### The share of Te replaced by S that gives ZnCd2Te3 (C2) a chosen Debye temperature

For ZnCd2Te3 (C2), the Debye temperature depends on share of Te replaced by S. The aim is a value of 201.6 K, within 3.0 K. The calculations are done with PET-MAD-S 1.6+D3(BJ) in UPET 0.3.1. The settings at which a calculation may be performed are restricted to 0, 16.7, 50 and 83.3 %.

Start at 0 %. The result is 173.9 K. The first run used a setting at one end of the range. Its result was too low. Only settings on one side remain. The next run uses 16.7 %. It gives 184.4 K. The last two runs give a straight line. That line hits the target at roughly 44 %. So the next run is at 50 %. It yields 200.9 K. The value is close enough to the target. No further runs are needed.